**Target band gap of Mg2ZnCdTe4 (Cm): determination of the biaxial strain in the (001) plane**

At which biaxial strain in the (001) plane does the band gap of Mg2ZnCdTe4 (Cm) reach 1.390 eV, within 0.004 eV? Calculations with PBEsol in VASP answer this. The accessible settings are limited to -1.5, 0, +1.5 and +3 %.

The first run, at 0 %, gives 1.379 eV. The value is too low. With only one run, the direction is unknown, so +3 % is tried next and gives 1.152 eV. The last step went the wrong way, so the next run is at -1.5 %, on the other side. It gives 1.388 eV. The result is within the tolerance, so the search stops here, after three runs.